Crystals that contain selenium: locating a crystal with a prescribed band gap

From 11 crystals that contain selenium, a crystal with a band gap of 2.68 eV, within 0.09 eV, was sought. Each candidate was calculated individually with HSE06 in VASP. The geometries used here were taken from earlier relaxations with PBEsol. The table below lists the mean atomic mass, known in advance for each candidate.

| candidate | structure | mean atomic mass (u) |
|---|---|---|
| Mg2Zn2Te3Se | R3m | 80.1 |
| Sc2GeTe2Se2 | P1 | 82.2 |
| Zn3Pb3Se5S | P3m1 | 103.7 |
| Mg2Zn2TeSe3 | R3m | 68.0 |
| TaCrSe4 | Cmmm | 91.5 |
| Au2HgSiTeSe3 | Cm | 123.4 |
| Mg3Te2Se | P3m1 | 67.8 |
| K5NaSe3 | P-62m | 50.6 |
| NaNbSe2 | P6_3/mmc | 68.5 |
| MgBeSe2 | P3m1 | 47.8 |
| MgAl2Se4 | spinel | 56.3 |

For crystals that contain selenium, previous results indicated that a higher mean atomic mass was mostly accompanied by a smaller band gap. This trend was used to choose the next candidate.

Starting with MgBeSe2, we obtained 3.68 eV. The value was above the target. A crystal with a higher mean atomic mass, Mg3Te2Se at 67.8 u, was calculated next and yielded 2.73 eV. With this result, the crystal that was looked for had been found.